Crystals that contain cadmium: screening for a target effective electron mass

The task is to find which of 11 crystals that contain cadmium has an effective electron mass of 0.397 mₑ, within 0.010 mₑ. The effective electron mass is calculated for one candidate at a time with LDA in SIESTA.

The candidates and their band gap, as obtained in earlier calculations, are as follows.

```
candidate             band gap (eV)
Mg2CdHg2S5 (I-4m2)             1.03
Cd2HgF6 (C2/m)                 2.14
Cd6Te4SeS (Cm)                 0.32
Cs2CdHgCl6 (Fm-3m)             0.57
MgGa4CdO8 (F-43m)              2.40
Cd2PbTe2Se (Imm2)              0.97
Cd3Te2Se (Imm2)                0.54
CdPbSeS (P3m1)                 0.85
MgZnCdTeSe2 (Cmc2_1)           1.26
ZrHfCd2O6 (R3)                 2.64
Li2CdSiO4 (Pmn2_1)             2.99
```

For crystals that contain cadmium, previous results indicate that the effective electron mass is mostly larger when the band gap is larger. This is used to order the candidates.

The search began with Cd6Te4SeS. Its effective electron mass came out as 0.048 mₑ. Too low. Following the rule of thumb, ZrHfCd2O6 was chosen next for its larger band gap of 2.64 eV, and it gave 0.395 mₑ. The result matches the target of 0.397 mₑ, so this is the crystal that was looked for. The search took two runs.